Question: at which biaxial strain in the (001) plane does the volume per atom of CsBr2F (P4/mmm) reach 34.69 Å³, within 0.09 Å³? Answered by calculations with r2SCAN in GPAW. Available settings for the runs: 0, +1, +2 and +3 %. No other values can be run.

At 0 % the first run gives 33.51 Å³.

So far the value is too low. The next run uses +2 %, chosen because stretching a crystal usually gives it more volume. It gives 34.75 Å³.

That meets the target 34.69 Å³ within tolerance. Search stopped after two runs.